### Finding a wanted ionisation energy among films that contain silicon

The aim is to find, among 11 films that contain silicon, a crystal whose ionisation energy is 8.7 eV within 0.1 eV. We use r2SCAN in the unnamed plane-wave code and calculate one candidate at a time.

Here are the band gaps of the candidates, from calculations done before.

| candidate | crystal structure | film | band gap (eV) |
|---|---|---|---|
| HfSi4C5(100) | I-4 | 7.1 Å | 0.2 |
| WSiO4(110) | I4_1md | 6.5 Å | 0.5 |
| Zn2SiO4(010) | Pbam | 14.0 Å | 2.6 |
| Si2N2O(010) | Cmc2_1 | 8.3 Å | 3.6 |
| Y2Sc2Si3(11-20) | P-6m2 | 4.7 Å | 0.2 |
| TiSiO4(100) | Cmmm | 9.4 Å | 1.1 |
| Si2Sn(100) | Imma | 4.0 Å, H-capped | 1.6 |
| Si6GeC(11-20) | R3m | 3.7 Å | 0.7 |
| SiO2(0001) | P3_221 | 9.1 Å | 4.4 |
| LaTaSi2O8(100) | I-4m2 | 3.4 Å | 2.2 |
| SrCu2SiS4(100) | I-42m | 9.2 Å | 1.7 |

The choice is guided by a trend seen in earlier results for films that contain silicon: a larger band gap mostly means a higher ionisation energy. The search begins with Si6GeC(11-20). Its calculated ionisation energy is 5.2 eV. The result is below the target. Next is Si2N2O(010), with a larger band gap of 3.6 eV, which gives 6.8 eV. This is too low, so we go to a crystal with a larger band gap: SiO2(0001), whose band gap is 4.4 eV. It gives 8.7 eV. So this is the crystal that matches the target of 8.7 eV, and the search ends.